The question here is at which share of Na replaced by Li the density of NaRhO2 (R-3m) reaches 6.095 g/cm³, within 0.006 g/cm³. I answered it with PBEsol calculations in SIESTA. Keep in mind that we can run it at 0, 33.3, 66.7 and 100 %, and at no other setting.

At 100 %, the first calculation gave 6.277 g/cm³.

The first run was at one end of the available settings, and its result came out too high. That leaves only the settings on one side, so the next run used 66.7 %, which gives 6.155 g/cm³.

Since the last step helped but didn't go far enough, I continued to 0 %. The result was 6.084 g/cm³.

The target is between what 0 % and 66.7 % gave, so I chose 33.3 % in between. That gave 6.098 g/cm³.

This result is close enough to 6.095 g/cm³, so no further runs are needed. The search took four runs in total.